Objective: a volume per atom of 12.85 Å³ ± 0.03 Å³ for Sr2ZrTiO6 (I4/m), reached by adjusting the pressure. Method: PBE, run in the unnamed plane-wave code. Calculations are restricted to the settings 0, 2, 4, 6 and 8 GPa.

The initial calculation is made at 0 GPa and returns 13.16 Å³. The result so far is too high, and pressure lowers the volume per atom. On that basis the search continues with 4 GPa, which returns 12.84 Å³.

The search ends here, since the result is close enough to the target. Total: two runs. An interpolation between the runs places exactly 12.85 Å³ at about 3.88 GPa.